## Setting the mean nearest-neighbour distance of WMoC2 (Pmm2) by means of shear strain between [100] and [010]

The task is to find the shear strain between [100] and [010] at which the mean nearest-neighbour distance of WMoC2 (Pmm2) reaches 2.195 Å, within 0.001 Å. Calculations with r2SCAN in VASP 6.6.1 answer this. Calculations are available only at 0, +1.12, +2.25 and +3.38 %.

At +1.12 %, the first run gives 2.189 Å. This is below the target. A second point is needed to see the trend. At +2.25 % the value is 2.179 Å.

A straight line through the last two runs reaches the target at about +0.4 %. The nearest available setting is 0 %. It gives 2.195 Å. This is within the tolerance. The search ends here.

The runs described above are listed below in the order in which they were made.

```
strain (%)  mean nearest-neighbour distance (Å)
1.12                                      2.189
2.25                                      2.179
0                                         2.195
```